At which pressure does the change in volume per atom of Pt3Sn (Cu3Au type) come to −2.272 %, within 0.200 %? This is found out here by a series of calculations with PBE, carried out in VASP 6.6.1. It should be kept in mind that runs are possible at 2, 4, 6 and 8 GPa and at no other settings.

The search is started at 2 GPa, where −0.975 % is obtained.

The search was started at an extreme setting, and the result came out too high. Only one direction is left open. With 6 GPa, the next run yields −2.760 %.

By a linear estimate through the last two points, about 4.9 GPa would be needed. The run is therefore made at 4 GPa, the nearest available setting, and gives −1.893 %.

For the target of −2.272 %, the two neighbouring settings 4 GPa and 6 GPa bracket the value, but each misses it by more than the tolerance. The closest result is therefore taken: −1.893 %, obtained with 4 GPa. A linear estimate places the target at about 4.9 GPa.